Using r2SCAN in GPAW 26.7.0, the mean nearest-neighbour distance of 12 crystals of two elements is calculated one at a time until one comes to 2.84 Å, within 0.03 Å.

The table below gives the known mean atomic mass of each candidate.

| candidate | structure | mean atomic mass (u) |
|---|---|---|
| GeS | zinc blende | 52.34 |
| GeSn3 | Cc | 107.19 |
| HgTe | P6_3mc | 164.09 |
| AlP | NiAs type | 28.98 |
| WS | WC type | 107.95 |
| CaP6 | Pm-3m | 32.27 |
| InF3 | ReO3 type | 42.95 |
| CoNi3 | P6_3/mmc | 58.75 |
| PdPt | P4/mmm | 150.75 |
| TaBe12 | I4/mmm | 22.24 |
| NbAg | P4/nmm | 100.39 |
| BSb | zinc blende | 66.28 |

Among crystals of two elements, a higher mean atomic mass has mostly gone with a larger mean nearest-neighbour distance in earlier results. That helped decide which candidate to try.

I started with GeSn3, which gave 2.67 Å. Too low, so the search moved to a higher mean atomic mass. The next candidate, PdPt with 150.75 u, gave 2.77 Å. The value is too low, so the next choice was HgTe, whose mean atomic mass is higher at 164.09 u. It came out at 2.84 Å. Since that is close enough to 2.84 Å, this crystal is the one the search was meant to find, and the search ends after three runs.